The task is to find the biaxial strain in the (001) plane that brings the volume per atom of Ca2Mg2OF6 (Pmmn) to 12.02 Å³, within 0.03 Å³, with PBEsol calculations in VASP. Runs could be performed at -2, -1, 0, +1 and +2 % and at no other settings.

At 0 %, the first run yields 12.34 Å³. The value so far is too high. Since stretching a crystal usually gives it more volume, the next setting is -2 %, which gives 12.01 Å³. This falls within the tolerance, which concludes the search. By interpolation between the runs, the setting for exactly 12.02 Å³ is about -1.94 %.